Target: a density of 10.92 g/cm³ for HfFeSe (half-Heusler), to within 0.01 g/cm³. Variable: strain along [111] under uniaxial stress. Calculations: PBEsol, VASP. Calculations are available only at -1.2, 0, +1.2 and +2.4 %.

At 0 %, the calculation yields 11.02 g/cm³. It is known that stretching a crystal usually lowers its density. As the value so far is too high, the search continued with +2.4 %. The result was 10.92 g/cm³. This is within the tolerance of the target, and the search ends.